PBEsol calculations in the unnamed plane-wave code are used to find the strain along [001] under uniaxial stress that gives GeSe2 (I-42d) a volume per atom of 26.77 Å³. A result within 0.01 Å³ counts as a match. No setting other than -1, -0.5, 0, +0.5 and +1 % is open for a run.

At 0 %, the first result is 26.83 Å³.

Too high. A single run cannot show the direction, so -1 % is tried next. It gives 26.89 Å³.

A linear estimate from the last two runs puts the target near +1.00 %. The run is made at +1 %, the closest available setting. The result is 26.77 Å³.

This lies close enough to the target of 26.77 Å³. The search stops after three runs.

All runs described above are listed below in the order they were made.

| strain (%) | volume per atom (Å³) |
|---|---|
| 0 | 26.83 |
| -1 | 26.89 |
| 1 | 26.77 |